Among 13 crystals that contain lanthanum, a minimum direct gap of 3.510 eV (tolerance 0.100 eV) is sought. Each candidate is calculated in turn with PBE+D3(BJ) using SIESTA 5.4.2. From earlier calculations, the volume per atom values are as follows.

| candidate | structure | volume per atom (Å³) |
|---|---|---|
| LaAsO4 | I4_1/amd | 15.3 |
| Ba2LaSbO6 | C2/m | 16.5 |
| La2O3 | P-3m1 | 16.4 |
| LiLaF4 | P-6m2 | 12.3 |
| CaLa4HgSe8 | I-4 | 26.0 |
| LaAgF4 | P-6m2 | 13.2 |
| La4MgHgSe8 | I-4 | 25.7 |
| RbLaCl4 | R-3m | 31.1 |
| La2SO2 | P-3m1 | 19.6 |
| LaAlO3 | R-3c | 11.0 |
| SrLa4HgSe8 | I-4 | 26.6 |
| KLaF4 | P-6m2 | 13.9 |
| LaLuO3 | P3m1 | 14.6 |

In earlier results for crystals that contain lanthanum, the minimum direct gap is mostly smaller when the volume per atom is larger. This is used to choose the next candidate.

1. The first candidate is LaAlO3, with a calculated minimum direct gap of 3.902 eV.
2. Too high. The next choice is LiLaF4, whose volume per atom is larger at 12.3 Å³. It yields 5.088 eV.
3. Against expectation, LiLaF4 moved the result away from the target. The volume per atom is a rough guide only. To bring the value down, La2SO2 is taken next, with a larger volume per atom of 19.6 Å³. It gives 3.415 eV.

It matches the target of 3.510 eV. Search complete after three runs.